At which share of Nb replaced by W does the lattice parameter c of NbSbS4 (P-6m2) come to 12.0368 Å, within 0.0050 Å? Calculations with PBE+D3(BJ), carried out in the unnamed plane-wave code, are used to answer this. The settings for which runs can be made are limited to 0, 8.33, 14.29 and 25 %. Values between or beyond these cannot be calculated.

The first run, at 14.29 %, gives 12.0506 Å. As the value exceeds the target and one point gives no direction, a second calculation is carried out at 25 %. It yields 12.0777 Å. The straight line through the two most recent results meets the target at roughly 8.8 %. At 8.33 %, the nearest setting available, the result is 12.0381 Å. This meets the target: at 8.33 %, the result is 12.0381 Å, after three runs in total.